This search looked for a crystal among 8 crystals that contain oxygen whose density was 4.909 g/cm³ to within 0.100 g/cm³. Each candidate was calculated separately with rev-vdW-DF2 in VASP. Each candidate is listed below with its mean atomic mass, which was known before the search.

| candidate | structure | mean atomic mass (u) |
|---|---|---|
| MoO3 | Cmcm | 36.0 |
| Cd2FeClO3 | P4/nmm | 52.0 |
| FeC2N2O2 | C2/m | 20.0 |
| ZnSiGe2O5 | P3m1 | 35.4 |
| GeO | Cmc2_1 | 44.3 |
| SnO | wurtzite | 67.4 |
| HgO | P3_221 | 108.3 |
| AlBiO3 | P4mm | 56.8 |

Among crystals that contain oxygen, a higher mean atomic mass had mostly gone with a higher density in earlier results, and the choice was guided by this.

The first calculation, for ZnSiGe2O5, gave 4.521 g/cm³. Being too low, the value called for a crystal with a higher mean atomic mass. MoO3, at 36.0 u, was chosen and gave 4.697 g/cm³. Since the last result fell short of the target, GeO was tried next, as its mean atomic mass of 44.3 u was higher. It gave 4.882 g/cm³. This crystal was accepted as the one sought, which ended the search.